At which share of B replaced by Al does the Young's modulus of BN (zinc blende) reach 858 GPa, within 30 GPa? We answer this with PBE calculations in VASP. Our choice is restricted to 0, 25, 50, 75 and 100 %, because these are the only settings at which a run can be done.

We begin with 100 %, which gives 300 GPa. The first run used a setting at one end of the range, and its value came out too low. That leaves only settings on one side, so the next run uses 50 %, which gives 433 GPa. That step helped but did not reach the target, so we continue to 25 % and get 568 GPa. Right direction, not yet far enough. Going on to 0 % gives 855 GPa. This is close enough to 858 GPa, so the search is complete after four runs.

Here are the runs from this section once more, in the order in which they were done.

```
share replaced (%),Young's modulus (GPa)
100,300
50,433
25,568
0,855
```